**Which of the crystals that contain tantalum has the wanted mean nearest-neighbour distance**

We seek, among 13 crystals that contain tantalum, a crystal with a mean nearest-neighbour distance of 2.20 Å. A deviation of 0.03 Å is accepted. Each candidate is calculated separately with SevenNet-0, using SevenNet. Each candidate is listed with its mean atomic mass, which is known beforehand.

```
candidate           structure  mean atomic mass (u)
MgTa2O6              P4_2/mnm                 53.58
Ta2NbSi6                 C222                 69.26
TaV3N4                   Pmm2                 48.73
BaTaO3       cubic perovskite                 73.26
ScTa2GaO8                Imm2                 50.38
TaW2MoC4                 Pmm2                 86.58
TiTaCu2                 P-6m2                 88.98
TaW2Mo2                I4/mmm                148.11
Na4Ta3SbO12               P-1                 47.43
ScTa2FeO8                Imm2                 49.22
Ta2S5                    Cmmm                 74.60
Hf4TaNb3Re4              P2/m                159.87
LaTaO4                  P-4m2                 63.98
```

The choice is guided by a trend. For crystals that contain tantalum, those with a higher mean atomic mass mostly show a larger mean nearest-neighbour distance.

1. The search starts with MgTa2O6, which gives 2.01 Å.
2. The value is too low. A higher mean atomic mass is called for, so Ta2S5 comes next (74.60 u). The result is 2.35 Å.
3. A straight line through the two latest results suggests a mean atomic mass of about 65.33 u. Since LaTaO4 lies nearest, at 63.98 u, it is calculated next. The value is 2.20 Å.

The result matches the target of 2.20 Å. This crystal is the one sought.